### Crystals that contain titanium with a prescribed density

The search covers 11 crystals that contain titanium, with a density of 9.519 g/cm³, within 0.300 g/cm³, as the aim. One candidate at a time is calculated with PBEsol in Quantum ESPRESSO 7.5. The mean atomic mass of each candidate is already known and is listed below.

| candidate | mean atomic mass (u) |
|---|---|
| Ti2S3O (Amm2) | 34.65 |
| Ti4Al2CO (P-3m1) | 34.18 |
| Li4TiO4 (Cmcm) | 15.51 |
| ScTi3N4 (Cmmm) | 30.57 |
| TiNi2PtSi4 (Pm) | 59.08 |
| TiVMoN3 (Imm2) | 39.46 |
| Zr3TiO8 (P-43m) | 37.46 |
| TiTa2Co9 (P4/mmm) | 78.35 |
| PbTiO3 (I4/mcm) | 60.61 |
| ZrTiO4 (Pc) | 33.85 |
| Ti3SnO8 (P3m1) | 32.53 |

Among crystals that contain titanium, a higher mean atomic mass has mostly come with a higher density in earlier results, which guides the selection. First, Li4TiO4 is calculated, giving 2.613 g/cm³. Since the result is too low, PbTiO3 is taken next, with its higher mean atomic mass of 60.61 u. It gives 8.360 g/cm³. Drawn through the last two results, a straight line meets the target at a mean atomic mass of about 69.71 u. Nearest among those left is TiTa2Co9, at 78.35 u. It yields 11.486 g/cm³. The search ends here. Its guiding rule and the values found so far require a mean atomic mass between 60.61 u and 78.35 u, a range that none of the untried candidates occupies. The closest value, 8.360 g/cm³, was found for PbTiO3.